### Locating a desired density of states near the Fermi level among crystals that contain barium

This section looks among 10 crystals that contain barium for one whose density of states near the Fermi level lies within 0.04 states/eV per atom of 0.27 states/eV per atom. Each candidate was calculated in turn with TPSS in VASP. The crystal structures were relaxed beforehand with a different method, PBEsol. For all candidates the mean atomic mass is known beforehand, as shown here.

```
candidate           structure  mean atomic mass (u)
BaRh2P2                I4/mmm                    81
BaLa2Zr                 P-6m2                   127
Ba3Zr3Sn2C2             P-4m2                    95
BaLu2Zr                 P-6m2                   145
Ba2TaRuO6               Fm-3m                    65
BaPb                     Cmcm                   172
BaTi3O6                P4/mmm                    38
BaSrZrNbO6              F-43m                    51
BaNbO3       cubic perovskite                    56
BaY2Zr                  P-6m2                   102
```

Among crystals that contain barium, a higher mean atomic mass has mostly gone with a higher density of states near the Fermi level in earlier results. This guided the choice of candidates.

I began with Ba3Zr3Sn2C2, which gave 0.61 states/eV per atom.

To bring the value down, I chose Ba2TaRuO6, whose mean atomic mass is lower at 65 u. Its result was 0.32 states/eV per atom.

A straight line through the last two results put the target at a mean atomic mass of about 60 u. Of the remaining candidates, BaNbO3 came nearest (56 u) and gave 0.24 states/eV per atom.

This crystal is the one that was sought, and the search ended after three runs.